Task: find the biaxial strain in its plane at which GaSbBr6 (single layer) has a band gap of 2.309 eV, within 0.008 eV. The runs use AM05 in SIESTA 5.4.2. Relaxation of the structures was done earlier, with PBE. The available settings are 0, +1.5, +3 and +6 %, and no others.

At 0 %, the first run gives 2.175 eV. The first value was too low, and it came from an end setting. Only one direction is open. The next run uses +3 % and gives 2.313 eV. This meets the target 2.309 eV. No further runs are needed. Between the runs, the value would be exactly 2.309 eV at about +2.91 %.